For Mn2GaPt (Pmmm), the uniaxial stress is to be brought to 3.16 GPa, within 0.30 GPa, by varying the strain along [010] under uniaxial stress. Calculations with PBEsol in VASP supply the values. Calculations are available only at -2, -1, +1 and +2 %.

At +1 %, the starting point, the result is 1.45 GPa. The value so far is too low. Since more stretching needs more tensile stress, the next setting is +2 %. It gives 2.98 GPa. With the target at 3.16 GPa, the result falls within the tolerance. The search therefore stops.